At what biaxial strain in the (111) plane does SiGe3C4 (P-43m) have a mean nearest-neighbour distance of 1.9279 Å, within 0.0030 Å? This is determined by calculation, using LDA in GPAW. For this study, calculations are possible at -3, -1.5, 0, +1.5 and +3 % and at no other setting.

Starting at 0 %, the value obtained is 1.9182 Å.

Because stretching a crystal usually moves its atoms apart, a value that is too low points towards +3 %. That setting is run next and yields 1.9367 Å.

A straight line through the last two runs suggests +1.6 %. The nearest setting that can be used is +1.5 %, giving 1.9277 Å.

This is within tolerance of the target, so the search ends after three runs.